At which share of Se replaced by S does the transverse speed of sound of Y4P2Se3 (P-43m) reach 1.802 km/s, within 0.060 km/s? This is answered here by calculations with PET-MAD-S 1.6 in UPET 0.3.1. For reference, the available settings are 0, 33.3, 66.7 and 100 %, and no others.

Starting at 100 %, the calculation gives 1.972 km/s. A value above the target at the outermost setting leaves settings on one side only. The next, 33.3 %, yields 1.640 km/s. From the last two runs, a linear estimate gives roughly 66 %. The next run is at 66.7 %, the nearest available setting, with a result of 1.671 km/s. Between 66.7 % and 100 %, two adjacent settings, the result passes the target of 1.802 km/s without landing within the tolerance. The nearer one is 66.7 %, which gives 1.671 km/s. A linear estimate places the target at about 81 %.